The band gap of 11 crystals of four elements is computed candidate by candidate at the GLLB-SC level in GPAW until a value of 4.38 eV within 0.20 eV is obtained. Prior to these calculations, all structures were relaxed with LDA.

The candidates are listed below together with their known mean atomic masses.

| candidate | structure | mean atomic mass (u) |
|---|---|---|
| Rb4Ca3CdCl12 | Im-3m | 50.0 |
| Sc2AlGaO6 | P-6m2 | 28.3 |
| BaCaTi2O6 | Fm-3m | 36.9 |
| Zr2HfTiO8 | Pmm2 | 44.7 |
| Li2NbBiO6 | R3 | 41.2 |
| Ta2VSbO10 | Pm | 49.6 |
| Sc3AlIn2N6 | C2/m | 39.6 |
| CdPbTeSe | P3m1 | 131.5 |
| GaBSbP | P3m1 | 58.3 |
| YInAg2Te4 | I-4 | 116.2 |
| Zn5CdTe3Se3 | Cm | 88.3 |

In previous results for crystals of four elements, the mean atomic mass and the band gap tend to move in opposite directions, so a higher mean atomic mass is taken to indicate a smaller band gap when candidates are selected. Ta2VSbO10 is calculated first and gives 2.09 eV. The value falls short of the target, so a candidate with a lower mean atomic mass is chosen. For Sc2AlGaO6 (28.3 u), 5.99 eV is obtained. The target is estimated at a mean atomic mass of about 37.1 u by a straight line through the last two points, and BaCaTi2O6, with 36.9 u, is the closest remaining choice. It gives 3.97 eV. The wanted crystal could not be located among the candidates examined. It is inferred from the results and the governing rule that its mean atomic mass lies between 28.3 u and 36.9 u, a range in which no untried candidate is found. Across the three runs performed, the closest value, 3.97 eV, was computed for BaCaTi2O6.